**Search over biaxial strain in the (0001) plane for the wanted band gap of SnS2 (CdI2 type)**

For SnS2 (CdI2 type), we are looking for the biaxial strain in the (0001) plane that gives a band gap of 1.15 eV within 0.01 eV. Each run is an LDA calculation in FLEUR. All geometries come from an earlier relaxation with PBE+D3(BJ). For now, the set of settings we can run is limited to -1.6, -0.8, 0, +0.8 and +1.6 %.

Starting from −1.6 %, we get 1.17 eV.

A value that is too high from the very end of the range narrows things down to one side. Our next run therefore used −0.8 %, and it returned 1.11 eV. The search ends without a match. The target of 1.15 eV falls between the results for −1.6 % and −0.8 %, two neighbouring settings, yet both miss the tolerance. −1.6 % comes closest at 1.17 eV, and interpolating linearly puts the target at roughly −1.33 %.